# Search over pressure for a target elastic constant C13 of AuSn (NiAs type)

For AuSn (NiAs type), the pressure is sought at which the elastic constant C13 equals 71.2 GPa to within 0.4 GPa. The runs were made in UPET 0.3.1 with PET-OMAD-S. Calculations can be carried out only at the following settings: 0, 0.5, 1, 1.5 and 2 GPa.

A first run was made at 0 GPa, giving 63.2 GPa.

The first run used an extreme setting and gave too low a value. The search can therefore proceed in one direction only, and 1 GPa is selected next. The result is 67.6 GPa.

A linear estimate from the last two runs places the target near 1.82 GPa. The closest available setting is 2 GPa, where 71.4 GPa was obtained.

The tolerance is met, so the search is ended here.